### Finding the biaxial strain in the (0001) plane that gives MoTeS (R3m) a chosen in-plane stress

The task is to find the biaxial strain in the (0001) plane at which the in-plane stress of MoTeS (R3m) reaches 6.28 GPa, within 0.70 GPa. Calculations with LDA in CP2K answer it. The search is limited to -3, -1.5, +1.5 and +3 %. Runs cannot be made at any other setting.

The opening run uses +1.5 %. It yields 3.18 GPa.

So far the result is too low. Since more stretching needs more tensile stress, the search moves to +3 %. That run gives 6.04 GPa. The result meets the target of 6.28 GPa within the tolerance. The search stops after two runs.